This section searches 11 crystals that contain strontium for a band gap of 2.382 eV ± 0.100 eV. Calculations use r2SCAN+D4 in VASP, one candidate at a time. Structure relaxation was carried out with PBEsol prior to the calculations reported here.

Mean atomic mass of the candidates, known in advance:

| candidate | structure | mean atomic mass (u) |
|---|---|---|
| Sr2HN | R-3m | 47.6 |
| SrCu2Sb2 | P4/nmm | 91.6 |
| Sr2MgH6 | P-3m1 | 22.8 |
| SrMg2N2 | P-3m1 | 32.8 |
| BaSrCuO3 | Imm2 | 56.1 |
| SrZn2Sb2 | P-3m1 | 92.4 |
| Sr2BrN | R-3m | 67.3 |
| Sr2CN2Cl2 | C2/m | 40.9 |
| SrTe | rock salt | 107.6 |
| SrAl4 | I4/mmm | 39.1 |
| SrCaBrN | P2/m | 55.4 |

Among crystals that contain strontium, a higher mean atomic mass has mostly gone with a smaller band gap in earlier results, and the search uses this. Sr2MgH6 is calculated first. Result: 3.297 eV. Since the value is above the target, SrAl4 is chosen for its higher mean atomic mass (39.1 u). Result: 0.000 eV. A straight line through the last two results puts the target at a mean atomic mass of about 27.3 u. Of the candidates left, SrMg2N2 comes nearest, at 32.8 u, and it gives 2.446 eV. This crystal fits the search, which ends after three runs.